We ask at which biaxial strain in the (001) plane the density of ZrO2 (P4_2/nmc) reaches 6.01 g/cm³, within 0.02 g/cm³, and answer this with PBE calculations in VASP. Runs are available at -3.6, -2.4, -1.2 and 0 % and at no other settings.

Beginning at 0 %, we find 5.91 g/cm³. The value so far is too low. Since stretching a crystal usually lowers its density, the next run moved to -2.4 %, which gave 6.13 g/cm³. From a straight line through the last pair of results, the target should be reached near -1.1 %. The nearest setting available to us is -1.2 %, and it yields 6.02 g/cm³. This is within the tolerance of the target value, so the search ends here after three runs.